We searched for the strain along [001] under uniaxial stress that gave TiN (rock salt) a transverse strain of -0.330 %, within 0.030 %. The calculations used r2SCAN+D3(BJ)-ATM in the unnamed plane-wave code. Runs were possible only at -2, -1, +1 and +2 %.

At -2 %, the first run gave 0.347 %. So far the result was too high. It is known that a crystal that is stretched in one direction usually shrinks across it. That pointed to +1 % as the next setting. The run gave -0.157 %.

The linear estimate from the last two runs was about +2.0 %. The nearest setting we could use was +2 %. There the value was -0.316 %. That fell within the tolerance. No further run was needed.